Among 12 crystals that contain nitrogen, a crystal with a minimum direct gap of 3.3 eV, within 0.1 eV, is sought. Candidates are calculated one after the other with PBEsol in Quantum ESPRESSO 7.5. All calculations were performed on structures previously relaxed with PBE. The mean atomic mass of each candidate is already known and is listed below.

| candidate | structure | mean atomic mass (u) |
|---|---|---|
| YAl3N4 | Cm | 28 |
| YAl4GaN6 | Cm | 29 |
| Y3InN4 | R-3m | 55 |
| YSc6InN8 | Pmm2 | 37 |
| Al2InBN4 | P3m1 | 29 |
| GaIn2BN4 | Pm | 46 |
| AlNO4 | I-4 | 17 |
| ScB5N6 | P3m1 | 15 |
| Sc3Al4InN8 | R-3m | 29 |
| YSc4B2N7 | Cm | 28 |
| Ca3Al2N4 | C2/c | 26 |
| Al2GaBN4 | P3m1 | 24 |

The selection is guided by a trend seen in earlier results for crystals that contain nitrogen: where the mean atomic mass is higher, the minimum direct gap is mostly smaller.

A first calculation was made for AlNO4, giving 6.2 eV.

That is too high, so the next candidate should have a higher mean atomic mass: YSc6InN8, with a mean atomic mass of 37 u. It gives 0.3 eV.

The value is too low. The search moves to a lower mean atomic mass. For Ca3Al2N4, with 26 u, the result is 2.5 eV.

From a straight line through the last two points, the target is expected at a mean atomic mass of about 22 u. The run was made for Al2GaBN4, whose mean atomic mass of 24 u is closest, giving 3.3 eV.

This crystal is therefore taken to be the one sought, and the search is concluded after four runs.